Finding the biaxial strain in the (110) plane that gives Cu3SbS4 (P-43m) the wanted density

The question is simple to state: what biaxial strain in the (110) plane gives Cu3SbS4 (P-43m) a density of 4.316 g/cm³, to within 0.010 g/cm³? Calculations with SevenNet-l3i5 in SevenNet provide the answer. For this question, I am limited to -3, -2, -1 and 0 %.

At −1 % the calculation gives 4.341 g/cm³.
My result is too high at this point. Since stretching a crystal usually lowers its density, the next setting should be 0 %. It gives 4.287 g/cm³.
No setting meets the tolerance. The target of 4.316 g/cm³ lies between the results for −1 % and 0 %, which are neighbours, but neither is close enough. The closest is −1 %, with 4.341 g/cm³. A straight line between the two results reaches the target at about −0.5 %.